The task is to pick, from 12 crystals that contain aluminium, the one whose formation energy is -2.701 eV/atom within 0.090 eV/atom. We work through the candidates one by one, using MACE-MPA-0 in MACE. Earlier calculations give the mean nearest-neighbour distance for every candidate, as shown in the following table.

```
candidate,structure,mean nearest-neighbour distance (Å)
TiAl2PbO6,R32,1.925
HfAl2SnO6,R3,1.980
Al2Cd3Pt3,Pmm2,2.597
Al4Rh,R-3m,2.640
Al3Ga4InO12,R3,1.921
AlFePtRh,Pmmm,2.649
Al2PN,P3m1,2.028
GdAl3Cu,I4mm,2.542
Al3Ir2,P-3m1,2.524
Al4AsP3O16,I-4,1.608
Al3CoPt4,P3m1,2.548
Al3Ga5O12,P1,1.919
```

When we look at earlier results for crystals that contain aluminium, a larger mean nearest-neighbour distance tends to go with a higher formation energy. That gives us a sensible way to choose.

Starting with Al3Ga5O12, we get a formation energy of -2.365 eV/atom.

To bring the value down toward the target, we try Al4AsP3O16, with a smaller mean nearest-neighbour distance of 1.608 Å. The result is -2.667 eV/atom.

We are now close enough to the target of -2.701 eV/atom, and this crystal is the one we wanted.